For SiGe2 (Imma), the shear strain between [001] and [100] giving a mean nearest-neighbour distance of 2.428 Å within 0.001 Å is sought through rev-vdW-DF2 calculations in CP2K. Runs are available at 0, +0.75, +1.5 and +2.25 % and at no intermediate values.

Starting from 0 %, the result is 2.437 Å.

An initial calculation at the limit of the range gave a value above the target. Only settings in one direction are therefore left, and +1.5 % follows with 2.432 Å.

A straight line through the last two runs reaches the target near +2.70 %. The nearest available setting, +2.25 %, gives 2.429 Å.

This lies within the tolerance of the target, so the search ends after three runs.